The search covers 13 crystals that contain lutetium. Target: a band gap of 6.448 eV, tolerance 0.200 eV. Each candidate is calculated separately with HSE06@PBE in GPAW. Structural relaxation was done separately, with PBEsol, prior to these calculations.

Each candidate's mean atomic mass is available in advance, as listed:

| candidate | structure | mean atomic mass (u) |
|---|---|---|
| LuYO3 | R-3c | 62.37 |
| LaLuTa2O8 | C2 | 66.98 |
| LuTa2AlO8 | Immm | 57.65 |
| Lu3InN4 | C2/m | 86.97 |
| Cs2LuAgI6 | Fm-3m | 131.01 |
| CsLu2AsC | P4mm | 113.96 |
| KLuHf2Se6 | Amm2 | 104.49 |
| LuTeF | R-3m | 107.19 |
| NaLu2AgO4 | I-4m2 | 68.10 |
| LuAsO4 | I4_1/amd | 52.31 |
| LaLuO3 | R-3c | 72.38 |
| LuAlO3 | Imma | 49.99 |
| LuBi2IO4 | P4/mmm | 97.98 |

Earlier results for crystals that contain lutetium show that a higher mean atomic mass mostly goes with a smaller band gap. This guides the choice among crystals that contain lutetium.

LaLuTa2O8 is calculated first. Its band gap is 5.865 eV. Since the value falls short of the target, LuTa2AlO8 is chosen next for its lower mean atomic mass of 57.65 u. Result: 4.483 eV. Against the rule of thumb, LuTa2AlO8 moved the result away from the target. The mean atomic mass does not determine the outcome alone. The search goes on. To raise the value, a crystal with a lower mean atomic mass is taken: LuAlO3, at 49.99 u. Its result is 6.407 eV. This crystal satisfies the requirement, so no further candidates are checked. Total: three runs.